## A search among crystals of four elements for a given volume per atom: progress report

This search covers 9 crystals of four elements. The aim is a volume per atom of 15.41 Å³, with a tolerance of 0.50 Å³, and the volume per atom is computed with LDA in VASP for one candidate at a time.

Below is the mean atomic mass of each candidate, which is available before any of the new calculations.

| candidate | structure | mean atomic mass (u) |
|---|---|---|
| Zr4CdSnC2 | P-6m2 | 78 |
| MgZnCd2Te4 | Amm2 | 103 |
| RuMoSi3Ge | P4mm | 59 |
| Ti2GeSnC2 | P3m1 | 52 |
| Ba2LaTi3O9 | P-3m1 | 47 |
| TiNbW2Si4 | Pmm2 | 78 |
| Ga2In3As2P3 | Imm2 | 73 |
| YSc2InN4 | I4/mmm | 44 |
| Sr2LaNbO6 | P4/mmm | 50 |

Earlier results for crystals of four elements show that those with a higher mean atomic mass mostly have a larger volume per atom. We use this to guide the choice of candidates. Our first calculation was for MgZnCd2Te4. Its volume per atom is 31.37 Å³. The result is above the target, which points to a crystal with a lower mean atomic mass. Next is Ti2GeSnC2 (52 u), giving 15.99 Å³. Drawing a straight line through the last two results, we expect the target at a mean atomic mass of roughly 50 u. Sr2LaNbO6, with 50 u, is the nearest remaining candidate and gives 15.42 Å³. This crystal is the one we were looking for, so the search stops here.